Finding a target electron affinity among films that contain oxygen

The task: among 15 films that contain oxygen, find one with an electron affinity of 0.838 eV, within 0.200 eV. Each candidate is calculated in turn with r2SCAN+rVV10 in VASP. The structures were relaxed beforehand with PBE, a different method.

Below is the band gap of each candidate, taken from earlier calculations.

| candidate | crystal structure | film | band gap (eV) |
|---|---|---|---|
| Ba2SnO4(001) | I4/mmm | 20.2 Å | 2.8 |
| Hf2SeO3(100) | – | 10 Å, Se at the surface | 0.6 |
| LiPbIO(010) | C2/m | 6.1 Å | 3.2 |
| GeSnO4(010) | Cmmm | 6.6 Å | 1.6 |
| Cu2O(111) | Pn-3m | 12.5 Å | 0.6 |
| AlHO2(110) | Pnma | 6.9 Å | 3.7 |
| AlNO4(100) | I-4 | 9.2 Å | 3.1 |
| Ba2PdO3(010) | Immm | 4.1 Å | 1.1 |
| SiSnSeO3(100) | – | 9 Å, Se at the surface | 0.6 |
| Ti2SO3(100) | – | 9 Å, S at the surface | 0.4 |
| SnSiO4(010) | Cmmm | 9.8 Å | 1.7 |
| BaCO3(11-20) | R3m | 10.8 Å | 4.5 |
| Ge2N2O(110) | Imm2 | 11.8 Å | 2.1 |
| MgZnO2(11-20) | P3m1 | 9.9 Å | 2.5 |
| TiO2(100) | – | 9 Å, O at the surface | 2.8 |

A rule from earlier results applies to films that contain oxygen. Those with a larger band gap mostly have a smaller electron affinity. So the band gap guides the choice.

The first candidate is AlNO4(100). Its electron affinity comes out at 4.593 eV. Too high. We move to a larger band gap and pick BaCO3(11-20) (4.5 eV). The result is 0.875 eV. This is within the tolerance. It is the crystal we were looking for.